# The volume per atom of crystals of three elements and a search for a set value

Which of 11 crystals of three elements has a volume per atom of 20.79 Å³, within 0.30 Å³? The volume per atom is calculated with PBE in VASP, one candidate at a time.

The mean atomic mass of each candidate is already known and is listed below.

```
candidate  structure  mean atomic mass (u)
Si3B3I         Pm-3m                  34.8
ZnPt9Si6          P1                 124.4
CsNdBr4       P4/mmm                  99.5
FeAl2O4       spinel                  24.8
Ba2TiO4       P4/mmm                  55.2
TaAlCl6         R-3m                  52.6
Na2Pt3S4        Fmmm                  84.4
PtSeS4         P-6m2                  67.0
Al3Sn2H3       Pm-3m                  40.2
Be2CoO3       P6/mmm                  20.8
Lu2Si2O       I4/mmm                  84.4
```

The choice of candidate rests on a trend from earlier results for crystals of three elements. Those with a higher mean atomic mass mostly show a larger volume per atom.

First comes FeAl2O4, whose volume per atom is 9.97 Å³.

Below the target: the next choice is TaAlCl6, with a higher mean atomic mass of 52.6 u, giving 20.86 Å³.

That meets the tolerance. The search ends here after two runs.